## Dependence of the minimum direct gap of AlN (zinc blende) on thickness of a film with (110) faces

Calculations with r2SCAN in VASP 6.6.1 are used to find the thickness of a film with (110) faces at which AlN (zinc blende) attains a minimum direct gap of 2.726 eV, to within 0.040 eV. Calculations are available only at the settings 4.7, 6.2, 7.8 and 9.3 Å.

A first calculation at 6.2 Å yields 3.248 eV. As the value exceeds the target and the direction of change is not yet known, a further run at 4.7 Å is made. It yields 2.699 eV. This is within the tolerance, and the search ends after two runs.